Finding the biaxial strain in the (0001) plane that gives Al2PN (P3m1) a chosen mean nearest-neighbour distance

The question here is at which biaxial strain in the (0001) plane the mean nearest-neighbour distance of Al2PN (P3m1) reaches 2.007 Å, to within 0.001 Å. We answer it with optB88-vdW calculations in CP2K 2026.2. Keep in mind that the search is limited to the settings -4.5, -3, -1.5 and 0 %, because runs can only be carried out at these.

To start, we try 0 %, which gives 2.036 Å. The result so far is too high. Since stretching a crystal usually moves its atoms apart, the next setting should lie on the side that corrects this, so we ran -3 %, which gave 2.017 Å.

A straight line through the last two runs reaches the target at about -4.6 %. The nearest available setting is -4.5 %, which gives 2.007 Å. That is close enough to the target of 2.007 Å, and no further runs were needed. In total the search took three runs.